The aim is to find the share of F replaced by H at which the refractive index of Cs2LiGaF6 (P-3m1) reaches 1.542, within 0.020. This is determined with PBEsol calculations in the unnamed code. Runs are available at 0, 16.7, 66.7, 83.3 and 100 % and at no intermediate or further settings.

A first run at 100 % results in 2.003. The first run used a setting at one end of the available range, and the result was too high. Only settings on one side are therefore left, and 83.3 % was run next. It gave 1.846. Drawing a straight line through the last two points puts the target near 51 %. The run at 66.7 %, the nearest available setting, gives 1.789.

The last step went in the right direction but not far enough, so the next run is at 0 %. It gives 1.514. The results at 0 % and 66.7 % enclose the target. A run at 16.7 %, which lies between these settings, gives 1.554. Since this is close enough to 1.542, the search is complete.